**Identifying a crystal with a given elastic constant C12 among crystals that contain magnesium**

We sought to identify which of 12 crystals that contain magnesium has an elastic constant C12 of 82.3 GPa, to within 3.0 GPa, by calculating the elastic constant C12 of one candidate at a time with SevenNet-l3i5 in SevenNet 0.13.0.

The table below gives the formation energy of every candidate as known from previous calculations.

| candidate | formation energy (eV/atom) |
|---|---|
| Mg3ZnSe4 (P4/mmm) | -1.0097 |
| Ba3MgP2O (P4/mmm) | -1.2649 |
| MgScInC (P-6m2) | -0.1691 |
| MgO (rock salt) | -2.6984 |
| Mg2ZnGeO4 (P4mm) | -1.8236 |
| Mg2ZrHfSi2 (P-3m1) | -0.2297 |
| MgTiInC (P-6m2) | -0.2396 |
| MgZnSe2 (R3m) | -0.9677 |
| La2MgGeO6 (P4/mmm) | -2.7348 |
| Ca6MgTl (R-3m) | -0.0857 |
| Y4MgScFe2 (R-3m) | 0.2069 |
| MgIn2GeO6 (R3) | -1.8161 |

Among crystals that contain magnesium, earlier results show that a higher formation energy generally goes with a lower elastic constant C12. This trend guided the choice of candidates.

The initial candidate was Mg2ZnGeO4, whose elastic constant C12 came out at 38.2 GPa.

Since the value was too low, La2MgGeO6 was calculated next, its formation energy of -2.7348 eV/atom being lower. The result was 93.9 GPa.

Linear estimation from the two most recent results points to a formation energy of about -2.5450 eV/atom. Among the remaining crystals, MgO, with -2.6984 eV/atom, is closest and gave 81.5 GPa.

This crystal thus satisfies the target of 82.3 GPa and concludes the search.